**Locating the pressure at which KNbO3 (R3m) attains a target lattice parameter c**

At which pressure does KNbO3 (R3m) attain a lattice parameter c of 7.04 Å (tolerance 0.01 Å)? This is addressed with optB88-vdW calculations performed in CP2K 2026.2. Calculations are available only at the following settings: 0, 2, 4 and 6 GPa.

The first run, at 4 GPa, gives 6.96 Å. It is known that pressure usually shortens the lattice parameters. As the value so far is too low, the search moves to 0 GPa, which gives 7.03 Å. This meets the target of 7.04 Å within tolerance, and the search stops.